The target is a band gap of 5.04 eV ± 0.07 eV for NaCl (rock salt). The share of Cl replaced by I is varied, and each setting is evaluated with PBE in VASP. Calculations are available only at 0, 25, 50, 75 and 100 %.

The first run, at 100 %, gave 3.59 eV. The first run was made at the extreme end of the available settings, and its result was too low. Only settings on one side therefore remain, and 50 % was taken next. It gave 4.03 eV. The last step went in the right direction but not far enough, so the next run was made further on, at 0 %. It gave 5.02 eV. The required value of 5.04 eV is reproduced within the tolerance. No further settings were tried.

For reference, the runs described above are tabulated below in order of execution.

| share replaced (%) | band gap (eV) |
|---|---|
| 100 | 3.59 |
| 50 | 4.03 |
| 0 | 5.02 |